Searching crystals of space group P3m1 for a wanted mean nearest-neighbour distance

Our candidates are 11 crystals of space group P3m1. The goal is a mean nearest-neighbour distance of 2.430 Å, within 0.020 Å. Each calculation uses PBEsol in GPAW and covers one crystal.

Each candidate comes with a known mean atomic mass, listed here:

| candidate | mean atomic mass (u) |
|---|---|
| Si3Ge5Pb3C | 90.1 |
| KAlTe2 | 80.3 |
| Cd4TeSe3 | 101.8 |
| Ge2SnPb4C3 | 112.9 |
| Ti2Nb3CrN6 | 42.5 |
| Ti2WSiC4 | 44.5 |
| Cd3HgSeS3 | 89.1 |
| Si2Ge3C | 47.7 |
| HfSi5Ge6 | 62.9 |
| BiSbTe | 152.8 |
| Mg8SeS7 | 31.1 |

Earlier results give us a rule of thumb for crystals of space group P3m1. When the mean atomic mass is higher, the mean nearest-neighbour distance is mostly larger too. This guides which candidate we try.

We start with Cd3HgSeS3. The result is 2.539 Å. The result is too high. We move to a lower mean atomic mass and take KAlTe2 (80.3 u). It gives 2.722 Å. The result for KAlTe2 moved away from the target. That goes against the rule of thumb. So the mean atomic mass is not all that counts. The search goes on. We are above the target. So we look for a lower mean atomic mass. Ti2Nb3CrN6, at 42.5 u, gives 2.118 Å. The linear estimate from the last two results is a mean atomic mass of about 62.0 u. HfSi5Ge6, at 62.9 u, is the nearest one left. Its result is 2.422 Å. It meets the target within the tolerance. We have found our crystal.